**Strain along [11-20] under uniaxial stress as a control parameter for the volume per atom of BaSrPt2As2 (P-3m1)**

The strain along [11-20] under uniaxial stress at which the volume per atom of BaSrPt2As2 (P-3m1) equals 24.271 Å³ within 0.007 Å³ is sought. Calculations are carried out with PET-OMAD-S in UPET. Only the settings -3, -2, -1 and 0 % are available for runs.

The initial setting is 0 %, for which the calculation gives 24.290 Å³. The value obtained so far is too high. Since stretching a crystal usually gives it more volume, the next run is made with -2 %, which gives 24.229 Å³. A straight line through the last two runs reaches the target at about -0.6 %. The nearest available setting, -1 %, is used next and gives 24.256 Å³. The target of 24.271 Å³ is bracketed by the results for -1 % and 0 %, two adjacent settings, and no further setting can be tried. Since neither result is within the tolerance, the search is ended without a match. The closest result, 24.256 Å³, belongs to -1 %. Interpolating linearly gives about -0.6 % for the target.